The task is to find the biaxial strain in the (001) plane that brings the density of HgTe (zinc blende) to 8.29 g/cm³, within 0.01 g/cm³, using LDA in CP2K. Before guessing, remember that the setting can only be -4.5, -3, -1.5 and 0 %, because those are the runs we are able to do.

Our first run is at 0 %, and it returns 8.03 g/cm³. So far the result is too low. We know that stretching a crystal usually lowers its density. That points us to −1.5 %, which comes out at 8.10 g/cm³. Put a straight line through the last two results and it crosses the target around −5.6 %. The closest setting on offer is −4.5 %, which gives 8.29 g/cm³. That is within the tolerance, so we stop.